The target is a band gap of 1.2 eV, within 0.1 eV. The candidates are 9 crystals of three elements. Each is calculated in turn with HSE06 in PySCF. The geometry of each crystal was first relaxed with PBEsol.

The mean atomic mass is known for all candidates. The table gives it.

```
candidate  structure  mean atomic mass (u)
CdSnP2         I-42d                  73.3
AlIn3P4         P3m1                  61.9
RbBrO3           R3m                  42.7
Cd2AsBr         P3m1                  94.9
AlIn3Sb4        P3m1                 107.3
AlIn3As4       P-43m                  83.9
ZnSnSb2        I-42d                 106.9
Cd3HgTe4          Cm                 131.0
KHgSb       P6_3/mmc                 120.5
```

We limit the rule to crystals of three elements. For these, earlier results show that a higher mean atomic mass mostly means a smaller band gap. The next candidate is chosen accordingly. We start with AlIn3Sb4. The result is 0.6 eV. The value falls short of the target. We pick a lower mean atomic mass. ZnSnSb2 has 106.9 u and yields 0.5 eV. ZnSnSb2 did not behave as expected. Its value moved away from the target. The mean atomic mass alone does not decide the result. We continue. As the result falls short of the target, Cd2AsBr, with a lower mean atomic mass of 94.9 u, is calculated next and gives 0.0 eV. The value for Cd2AsBr moved further from the target. The tendency with mean atomic mass does not hold here. The search proceeds. Since we are below the target, we choose a crystal with a lower mean atomic mass. CdSnP2, at 73.3 u, gives 1.2 eV. This crystal is the one we were looking for. The search ends.